Among 11 crystals that contain nickel, we want one whose density is 10.45 g/cm³, within 0.30 g/cm³. The density comes from PET-OMat-S calculations in UPET 0.3.1, one crystal at a time. For every candidate, the mean atomic mass is known in advance. Here it is.

| candidate | mean atomic mass (u) |
|---|---|
| Fe3Ni3Pt2 (P-4m2) | 91.7 |
| Ni5Pd2 (C2/m) | 72.3 |
| NiPd (P-6m2) | 82.6 |
| NbNiSi (half-Heusler) | 59.9 |
| Ti6Ga16Ni7 (Fm-3m) | 62.5 |
| InNiSn (half-Heusler) | 97.4 |
| CoNi2Si3Ge3 (I-4m2) | 53.2 |
| Al5Ni (C2/m) | 32.3 |
| NiPtIr2Si4 (Amm2) | 93.8 |
| ZnCoNiSn (P4mm) | 75.4 |
| Al6NiCu2 (P-3m1) | 38.6 |

We use a trend from earlier results. In crystals that contain nickel, a higher mean atomic mass usually comes with a higher density.

1. The first candidate is Fe3Ni3Pt2. The calculation gives 12.12 g/cm³.
2. The result is too high. Next comes a crystal with a lower mean atomic mass. We take NiPd (82.6 u) and get 10.34 g/cm³.

This matches the target of 10.45 g/cm³. The search ends here.